## Share of Br replaced by Cl as a control of the mean nearest-neighbour distance in Cs2GeSnBr6 (P4/mmm)

Using PBEsol in GPAW, we search for the share of Br replaced by Cl at which Cs2GeSnBr6 (P4/mmm) has a mean nearest-neighbour distance of 2.980 Å, to within 0.009 Å. Calculations are available only at 0, 33.3, 50, 83.3 and 100 %.

At 33.3 %, the first calculation yields 2.955 Å. The value is too low. One run cannot indicate the direction, so we add a second run at 83.3 %, which gives 2.884 Å. A straight line through the last two runs reaches the target at about 16 %. The nearest available setting, 0 %, gives 3.002 Å. The target of 2.980 Å lies between the results for 0 % and 33.3 %, which are neighbouring settings, but neither is within the tolerance. The closer one is 0 %, with 3.002 Å. Linear interpolation between the two reaches the target at about 16 %.